Goal: a mean nearest-neighbour distance of 2.42 Å for WMoSeS3 (single layer), within 0.01 Å, by adjusting the share of S replaced by Te. All runs use PBEsol in SIESTA 5.4.2. Only the following settings can be used for a run: 0, 33.3, 66.7 and 100 %.

At 33.3 %, the first calculation yields 2.48 Å.

The value is above the target. With a single run I cannot tell which direction lowers it, so I try 0 % next and get 2.42 Å. The value is within the tolerance, which completes the search in two runs.